For Ni2BrN (P3m1), the pressure giving a change in volume per atom of −12.2 %, to within 0.4 %, was sought through a series of calculations with PBEsol in VASP 6.6.1. The available settings were limited to 5, 10, 15 and 20 GPa, and no runs were made at other values.

A first calculation at 15 GPa yielded −9.7 %.

With the result too high and no direction yet known, the next run was placed at 10 GPa. It gave −7.1 %.

A linear estimate from the last two runs gave about 19.8 GPa, and the calculation was therefore made at 20 GPa, the nearest setting, yielding −12.0 %.

With this value inside the tolerance, the search was complete after three runs.

The table below gives every run described above, in the order of execution.

| pressure (GPa) | change in volume (%) |
|---|---|
| 15 | −9.7 |
| 10 | −7.1 |
| 20 | −12.0 |